# On the dependence of the elastic constant C11 of PbTe (rock salt) on pressure

For PbTe (rock salt), we seek the pressure that brings the elastic constant C11 to 139 GPa, allowing a deviation of 2 GPa. The values come from VASP 6.6.1 calculations with PBEsol. Calculations are available at 0, 1, 2 and 3 GPa and at no other settings.

A first calculation is made at 0 GPa and returns 126 GPa.

Since the first run sat at a limit of the range and undershot, the remaining candidates all lie on one side. Of these, 1 GPa comes next, with a result of 139 GPa. With 139 GPa at 1 GPa, the target of 139 GPa is reached within the tolerance. The search took two runs.